For 13 sheets that contain tin, the task is to find one whose electron affinity equals 4.870 eV within 0.100 eV, by calculating the electron affinity of single candidates in GPAW with PBE0@PBE. Prior to these calculations, the structures had been relaxed using PBE+D3(BJ). The band gap of each candidate is known from earlier calculations and is listed below.

<table>
<tr><th>candidate</th><th>form</th><th>band gap (eV)</th></tr>
<tr><td>Sn2SeS3</td><td>3 layers</td><td>2.59</td></tr>
<tr><td>Na2SnH6O6</td><td>single layer</td><td>6.39</td></tr>
<tr><td>HfSn2Se6</td><td>2 layers</td><td>1.57</td></tr>
<tr><td>BaSnF4</td><td>single layer</td><td>5.87</td></tr>
<tr><td>SnS2</td><td>5 layers</td><td>2.89</td></tr>
<tr><td>Sn2BrN</td><td>2 layers</td><td>1.31</td></tr>
<tr><td>PtSnSe2S2</td><td>single layer</td><td>2.68</td></tr>
<tr><td>SnPbO2</td><td>2 layers</td><td>2.49</td></tr>
<tr><td>GeSnS4</td><td>single layer</td><td>2.46</td></tr>
<tr><td>Hf2SnSe3S3</td><td>2 layers</td><td>1.81</td></tr>
<tr><td>Sn3Se2S4</td><td>single layer</td><td>2.36</td></tr>
<tr><td>SnSe2</td><td>3 layers</td><td>1.90</td></tr>
<tr><td>PtSnS4</td><td>2 layers</td><td>2.69</td></tr>
</table>

Earlier results for sheets that contain tin show that those with a larger band gap mostly have a smaller electron affinity. This is used to guide the choice of candidates.

Sn3Se2S4 was calculated first and yielded 4.665 eV. As the last result is too low, SnSe2, with a smaller band gap (1.90 eV), was calculated next and gave 4.830 eV. The value falls within the tolerance, so the search was stopped at this crystal.